Calculations with PET-MAD-S 1.6+D3(BJ) in UPET were run to find the biaxial strain in the (10-10) plane that brings the density of AlSb (wurtzite) to 4.372 g/cm³, within 0.006 g/cm³. At present, runs can be set up at -2.25, -1.5, -0.75 and 0 % only.

A first run at 0 % results in 4.245 g/cm³. It is known that stretching a crystal usually lowers its density. As the current value is too low, the next setting is -0.75 %, and it gives 4.286 g/cm³. The last two runs, joined by a straight line, point to about -2.32 %. Taking the nearest setting, -2.25 %, gives 4.374 g/cm³. This lies within the tolerance, and the search ends here.